Finding the pressure that gives FeNiPd2 (P2/m) its target Fermi velocity

At which pressure does the Fermi velocity of FeNiPd2 (P2/m) hit 3.74 ×10⁵ m/s, within 0.01 ×10⁵ m/s? We find out by running MN15-L calculations in VASP 6.6.1. All structures used here come from an earlier relaxation with PBEsol. Keep in mind that the calculations can only be done at 0, 4, 8 and 12 GPa.

We start at 0 GPa and get 3.70 ×10⁵ m/s.
Run one was already at the end of the range, and the value was too low. That leaves one direction to go, so the next run used 4 GPa. Result: 3.75 ×10⁵ m/s.
Close enough to the target of 3.74 ×10⁵ m/s, so we are done after two runs.